The thickness of a film with (11-20) faces at which the density of states near the Fermi level of NbMoN2 (P-6m2) attains 0.430 states/eV per atom, to within 0.006 states/eV per atom, is to be determined. For this purpose, calculations are carried out with PBE using VASP 6.6.1. The settings open to calculation are restricted to 4.4, 5.9, 7.4 and 8.9 Å.

At 4.4 Å, the first run yields 0.702 states/eV per atom. A value that is too high was obtained in the first run, which used the end point of the range of settings. The remaining settings all lie on one side of it, and 7.4 Å is taken next. It gives 0.443 states/eV per atom.

A further step in the same direction is needed, and the run at 8.9 Å gives 0.427 states/eV per atom. Since this falls within the tolerance, the search is complete, three runs having been made.